Screening crystals that contain niobium for a wanted density

Among 9 crystals that contain niobium, which one has a density of 6.57 g/cm³, within 0.30 g/cm³? We calculate the density one candidate at a time with MACE-MPA-0 in MACE 0.3.16. For every candidate the mean atomic mass is already known, and here it is:

| candidate | structure | mean atomic mass (u) |
|---|---|---|
| Zr2TiNbO8 | C222 | 37.60 |
| ZrNbCrN3 | P3m1 | 46.36 |
| ZrTa2NbN4 | P2/m | 75.26 |
| TaNb4As5 | C2/m | 92.72 |
| Ti2Nb2VN5 | R3m | 40.25 |
| Nb2O5 | I4/mmm | 37.97 |
| TiTaNb2Re4 | P2_1/m | 144.93 |
| NbAlCd2S6 | R3 | 53.71 |
| NbCr3N4 | P4/mmm | 38.12 |

We lean on earlier results for crystals that contain niobium here, which show that those with a higher mean atomic mass mostly also have a higher density. First up is ZrNbCrN3, which gives 7.35 g/cm³. We're above the target, so we pick NbCr3N4, whose mean atomic mass of 38.12 u is lower. That gives 6.66 g/cm³. This is the one we wanted, and the search ends after two runs.